We want the pressure of Sn (fcc) to equal 5.8 GPa, within 0.4 GPa. The setting we vary is the volume per atom. Each run is a BLYP calculation in VASP. Keep in mind that only a few settings are available. They are 27.167, 28.402, 29.637, 30.872, 32.105 and 33.341 Å³.

We begin at 33.341 Å³. The first run gives −2.1 GPa.

The current value is too low. Here the physics helps, since a smaller volume means a higher pressure. The next setting is therefore 30.872 Å³. It gives 0.1 GPa.

The result got closer to the target. It still has not reached it. We go on to 28.402 Å³ and get 3.6 GPa.

The last two runs define a straight line. That line hits the target near 26.8 Å³. We run at 27.167 Å³, the nearest setting, and obtain 6.1 GPa.

This is within the tolerance. So the search stops here.